## Search among crystals that contain niobium for a target volume per atom

Search over 12 crystals that contain niobium for a volume per atom of 27.244 Å³, within 0.300 Å³. Method: rVV10. Program: the unnamed code. One candidate per run. The mean atomic mass of each candidate is already known:

```
candidate   structure  mean atomic mass (u)
NbMoTe4         P-6m2                116.54
NbPtSe2S2        C2/m                 85.01
NbSbS4          P-6m2                 57.15
Ta3NbS8         P-3m1                 74.35
NbSnSeS3           Cm                 64.46
NbReMo2S8       P-6m2                 60.62
TaNbTeSe3        P3m1                106.39
Ta2NbCN2           Pm                 82.47
NbWTeSe3         P3m1                106.88
TaNbS4           P2/m                 67.02
NbMoTe4        P2_1/m                116.54
Nb2W2MoS10         Cm                 64.67
```

Among crystals that contain niobium, those with a higher mean atomic mass mostly have a larger volume per atom. The search uses this.

Run 1 is NbSnSeS3. Its volume per atom comes out as 23.912 Å³. This is too low. The next candidate is NbPtSe2S2, whose mean atomic mass is higher, at 85.01 u. It gives 22.069 Å³. NbPtSe2S2 goes against the rule of thumb. Its result is further from the target. The mean atomic mass alone does not decide. The search continues. Since the result lies below the target, the next candidate should have a higher mean atomic mass. The crystal NbMoTe4 (P-6m2), with 116.54 u, gives 27.279 Å³. That matches 27.244 Å³. Search done after three runs.